Using UPET with PET-OMat-S, we search for the pressure that brings the density of TiPbN2 (R-3m) to 9.28 g/cm³ within 0.02 g/cm³. The accessible settings are restricted to 0, 2, 4, 6 and 8 GPa.

The first run, at 6 GPa, gives 9.19 g/cm³. 8 GPa is chosen next because the value is too low and pressure raises the density. This run gives 9.29 g/cm³.

The result is close enough to the target of 9.28 g/cm³, so no further runs are needed. Exactly 9.28 g/cm³ would follow at approximately 7.80 GPa, by interpolation between runs.